This section records a search for the pressure at which the lattice parameter c of InAlN2 (Pmn2_1) equals 5.2770 Å to within 0.0040 Å. All runs used PBE in VASP. Calculations are possible at 0, 1.5, 3, 4.5 and 6 GPa only, and at no other setting.

A first calculation at 0 GPa gives 5.3372 Å.

So far the value is too high. Since pressure usually shortens the lattice parameters, I moved to 3 GPa, which gives 5.2962 Å.

Taking the last two runs and joining them by a straight line gives about 4.4 GPa for the target. Running 4.5 GPa, the closest available, gives 5.2767 Å.

This is within the tolerance, so I ended the search here.